## Identifying a crystal with a specified electron affinity among films with (010) faces

We looked for an electron affinity of 1.6 eV, within 0.1 eV, among 13 films with (010) faces. One candidate at a time was calculated with PBE in CP2K 2026.2. Structural relaxation was carried out earlier with a separate method, PBEsol.

Previous calculations give the band gap of all candidates. They are summarised in the table that follows.

| candidate | crystal structure | film | band gap (eV) |
|---|---|---|---|
| Ag2O3(010) | Fdd2 | 9.6 Å | 0.159 |
| YNbO4(010) | C2/c | 10.9 Å | 3.454 |
| NbGaO4(010) | Cmmm | 6.7 Å | 2.889 |
| Sc3In2N5(010) | Immm | 6.9 Å | 0.888 |
| LiYO2(010) | P2_1/c | 9.1 Å | 3.039 |
| Bi2Sb2Te5Se(010) | Cm | 4.3 Å | 1.177 |
| ZrTiS4(010) | P2_1/m | 7.3 Å | 0.958 |
| Mg2SnO4(010) | Pbam | 4.9 Å | 2.799 |
| In3SbAsP(010) | Imm2 | 4.4 Å | 1.013 |
| Ge2SnC3(010) | Imm2 | 5.0 Å, H-capped | 2.645 |
| Hg2SeS(010) | Cm | 6.4 Å | 1.231 |
| BaCSNCl(010) | P2_1/m | 11.4 Å | 3.925 |
| GaInN2(010) | Pmc2_1 | 5.8 Å | 0.992 |

Among films with (010) faces, a larger band gap mostly goes with a smaller electron affinity, according to earlier results. We use this to guide the search.

The first candidate was GaInN2(010), with an electron affinity of 4.2 eV. The value was too high. The next candidate, LiYO2(010), has a larger band gap of 3.039 eV, and it gave 1.6 eV. It is therefore the crystal that was looked for. The search required two runs.